Calculations with PBE+D3 in CP2K, done for one candidate at a time, are used to find which of 11 crystals that contain selenium has a band gap of 0.29 eV, within 0.03 eV. With PBE+D3(BJ), the crystal structures had been relaxed prior to the calculations reported here. Below, each candidate appears with its known mean atomic mass.

<table>
<tr><th>candidate</th><th>mean atomic mass (u)</th></tr>
<tr><td>Bi4Te5Se (P2/m)</td><td>155</td></tr>
<tr><td>GaIn2Se2S (Cm)</td><td>82</td></tr>
<tr><td>SnSe2 (CdI2 type)</td><td>92</td></tr>
<tr><td>Ga4Te3Se2S (Cm)</td><td>85</td></tr>
<tr><td>AuSe (C2/m)</td><td>138</td></tr>
<tr><td>In2SeS (R3m)</td><td>85</td></tr>
<tr><td>Ga2In4Se3S3 (Cm)</td><td>78</td></tr>
<tr><td>AlAuSeO (R3m)</td><td>80</td></tr>
<tr><td>Ga2TeSe (P3m1)</td><td>87</td></tr>
<tr><td>Sn4Se7S (Pm)</td><td>88</td></tr>
<tr><td>GaInSeS (R3m)</td><td>74</td></tr>
</table>

In earlier results for crystals that contain selenium, those with a higher mean atomic mass were mostly the ones with a smaller band gap. This is used to pick the next candidate. A first calculation, for In2SeS, yields a band gap of 0.46 eV. With the value above the target, SnSe2 is tried next for its higher mean atomic mass of 92 u. The result is 0.28 eV. That is close enough to 0.29 eV, so the search stops after two runs.